The question here is which pressure gives YC2 (I4/mmm) a lattice parameter a of 3.5625 Å, within 0.0060 Å. It is answered by a series of PBEsol calculations in the unnamed plane-wave code. Calculations are available only at the settings 0, 3, 6 and 12 GPa.

The initial run is made at 0 GPa and gives 3.6238 Å.

The value so far is too high. Since pressure usually shortens the lattice parameters, the next run used 6 GPa, which gave 3.5585 Å.

The result falls within the tolerance, which ends the search after two runs.

Interpolation between the runs suggests that 3.5625 Å is reached precisely at about 5.63 GPa.